**Screening zinc vacancies by defect formation energy**

The search asks which of 11 zinc vacancies has a defect formation energy of 5.896 eV, within 0.200 eV. The defect formation energy is calculated with PBEsol in VASP 6.6.1, one candidate at a time.

For each candidate, the outward shift of the neighbours is already available from earlier calculations and is collected in the table that follows.

| candidate | crystal structure | defect | mean outward shift of neighbours (Å) |
|---|---|---|---|
| MgZn2 | cubic Laves | Zn vacancy, cell of 23 atoms | -0.1 |
| MgZn2Cd3Te6 | P3m1 | Zn vacancy (site 2 of 2), cell of 35 atoms | -0.1 |
| ScTaZnRe | F-43m | Zn vacancy, cell of 31 atoms | -0.1 |
| ZnBeSe2 | P3m1 | Zn vacancy, cell of 35 atoms | -0.2 |
| MgZnTe2 | P3m1 | Zn vacancy, cell of 35 atoms | -0.1 |
| ZnGeAs2 | I-42d | Zn vacancy, cell of 31 atoms | -0.3 |
| Mg4Zn3O7 | Cm | Zn vacancy (site 3 of 3), cell of 27 atoms | 0.1 |
| MgZnO2 | R3m | Zn vacancy, cell of 27 atoms | 0.2 |
| ZnRu2Ge | P4/mmm | Zn vacancy, cell of 31 atoms | 0.0 |
| Zn3CdHgS5 | R3m | Zn vacancy (site 2 of 3), cell of 29 atoms | 0.0 |
| MgZnSn2O6 | R3 | Zn vacancy, cell of 39 atoms | 0.1 |

In earlier results for zinc vacancies, a higher defect formation energy mostly appears together with a larger outward shift of the neighbours, and the search used this relation to decide which candidates to calculate.

Calculating the Zn vacancy in MgZnTe2 first yields a defect formation energy of 2.578 eV. Since the value lies below the target, the search moves to a larger outward shift of the neighbours and takes the Zn vacancy in Mg4Zn3O7 (0.1 Å), which yields 4.753 eV. Drawing a straight line through the two most recent results places the target near an outward shift of the neighbours of 0.2 Å. The nearest remaining candidate is the Zn vacancy in MgZnO2 (0.2 Å), which yields 5.926 eV. This crystal is therefore the one the search was looking for, found after three runs.